The search covers 14 crystals of space group Pnma, with the aim of finding a minimum direct gap of 1.97 eV (tolerance 0.09 eV). Candidates were calculated one after another with PBEsol in Quantum ESPRESSO 7.5. Values of the formation energy from earlier calculations are collected below for all candidates.

| candidate | formation energy (eV/atom) |
|---|---|
| CsPbCl3 | -1.5690 |
| YAlO3 | -3.4439 |
| BaO2 | -1.9246 |
| YGaO3 | -2.8286 |
| MgZrO3 | -3.1222 |
| InSnBr3 | -0.8344 |
| ZrGeO3 | -2.4134 |
| ScGaO3 | -2.7495 |
| LaGaO3 | -2.7846 |
| LiNbO3 | -2.6216 |
| SrHfO3 | -3.4705 |
| RbBaI3 | -1.8766 |
| Na2S | -1.0431 |
| BaGaBO4 | -2.4919 |

Earlier results for crystals of space group Pnma show that those with a higher formation energy mostly have a smaller minimum direct gap. This trend guided the choice of candidates. For LaGaO3, the first candidate, the calculated minimum direct gap is 3.80 eV. The value lies above the target. CsPbCl3, whose formation energy is higher at -1.5690 eV/atom, was calculated next and gives 3.38 eV. This is above the target, so a crystal with a higher formation energy was chosen next: InSnBr3, whose formation energy is -0.8344 eV/atom. It gives 1.91 eV. This crystal is the one sought, and the search ends after three runs.